## Screening crystals of space group P4mm by maximum atomic spin moment

Of 8 crystals of space group P4mm, I want the one whose maximum atomic spin moment is 1.4 μB, within 0.1 μB. Calculations with WC in FLEUR are done for one candidate at a time. Before these calculations, all structures were relaxed with PBE.

Earlier calculations provide the density of states near the Fermi level for all candidates, listed here.

| candidate | DOS within 0.2 eV of the Fermi level (states/eV per atom) |
|---|---|
| Gd2AlCo2As | 0.879 |
| TiCoCuPt | 0.455 |
| Cd3CoAgPt3 | 0.801 |
| CoNiCuPt | 1.015 |
| TiCoCuPd | 0.462 |
| FeNiPtMo | 0.842 |
| Cd3CoCu3Ag | 0.565 |
| Cd3CoAgAu3 | 0.563 |

For crystals of space group P4mm, those whose density of states near the Fermi level is higher have mostly had a maximum atomic spin moment that is larger as well, according to earlier results. That guides which candidate comes next.

The calculation for TiCoCuPd, the first candidate, gives 0.0 μB. The value falls short, so I move to Cd3CoCu3Ag, where the density of states near the Fermi level is higher (0.565 states/eV per atom). It gives 1.4 μB. That matches the target of 1.4 μB, and the search stops after two runs.